The question addressed here is what share of N replaced by O gives YScInN3 (I4mm) a lattice parameter a of 3.306 Å, within 0.001 Å. It is answered by a sequence of PET-OMAD-S+D3(BJ) calculations in UPET. Calculations are available only at the following settings: 0, 3.7, 6.67 and 16.67 %.

The search begins at 3.7 %, where the result is 3.290 Å. As the result falls short of the target and the direction of change is not yet known, a further run follows at 0 %, giving 3.284 Å. From the last two runs, a linear estimate puts the target at about 13.6 %. Of the settings available, 16.67 % lies closest, and there the result is 3.306 Å. This lies within the tolerance around the target of 3.306 Å, and the search ends after three runs.

The following table records every run discussed here, in the sequence of execution.

| share replaced (%) | a (Å) |
|---|---|
| 3.7 | 3.290 |
| 0 | 3.284 |
| 16.67 | 3.306 |